## Ga3AlN4 (R-3m): adjusting the biaxial strain in the (0001) plane to obtain a set minimum direct gap

The question was at which biaxial strain in the (0001) plane Ga3AlN4 (R-3m) would have a minimum direct gap of 1.46 eV, to within 0.02 eV. Calculations with PBE+D4 in CP2K were used to answer it. Before these calculations, all structures had been relaxed with PBE. We were able to run the calculations at -0.75, 0, +0.75 and +1.5 % and at no other settings.

At 0 %, the first calculation gave 1.38 eV. The value was below the target. Since one run could not show the direction, a second run was made at +1.5 %, which gave 1.12 eV. A linear estimate based on the last two runs gave about -0.46 %. The run at the nearest available setting, -0.75 %, gave 1.45 eV. This result was close enough to the target of 1.46 eV, and the search was stopped after three runs.